**Selecting among films with (0001) faces by work function**

We look for a crystal with a work function of 5.190 eV, within 0.100 eV, among 13 films with (0001) faces. Candidates are calculated one at a time with PBE, using GPAW 26.7.0. The following table gives the mean nearest-neighbour distance of the candidates, based on earlier calculations.

```
candidate       crystal structure                               film  mean nearest-neighbour distance (Å)
Ta2NbCo9(0001)              P-3m1                             18.9 Å                                2.538
Te(0001)                        –             8 Å, Te at the surface                                2.818
MgTl2(0001)                     –             7 Å, Tl at the surface                                2.960
Pb(0001)                        –            15 Å, Pb at the surface                                3.473
NbGe2(0001)                P6_222                              4.5 Å                                2.641
Sn3Cl(0001)                     –  12 Å, H-capped, Cl at the surface                                2.612
Hf3Sb(0001)              P6_3/mmc                              5.1 Å                                3.003
CuS(0001)                P6_3/mmc                             13.7 Å                                2.226
Cu(0001)                 P6_3/mmc                              4.2 Å                                2.563
LuY(0001)                       –             11 Å, Y at the surface                                3.428
GeSnCl(0001)                    –   7 Å, H-capped, Cl at the surface                                2.399
Ti(0001)                      hcp                              9.3 Å                                2.744
In(0001)                        –             8 Å, In at the surface                                3.302
```

In earlier results for films with (0001) faces, the mean nearest-neighbour distance and the work function mostly move in opposite directions, so that a larger mean nearest-neighbour distance tends to mean a smaller work function. The candidates are picked with this in mind. The first candidate is Hf3Sb(0001), and its work function comes out at 4.009 eV. The result is below the target. We therefore move to a crystal with a smaller mean nearest-neighbour distance, namely Ta2NbCo9(0001) (2.538 Å), which gives 4.893 eV. From the last two results, a straight line reaches the target at a mean nearest-neighbour distance of roughly 2.382 Å. The remaining candidate closest to this is GeSnCl(0001), at 2.399 Å, and it gives 6.210 eV. After three runs, the search ends without a match. The results so far, together with the rule that guided the search, place the wanted crystal at a mean nearest-neighbour distance between 2.399 Å and 2.538 Å. None of the remaining candidates falls in that range. The closest result was that of Ta2NbCo9(0001), at 4.893 eV.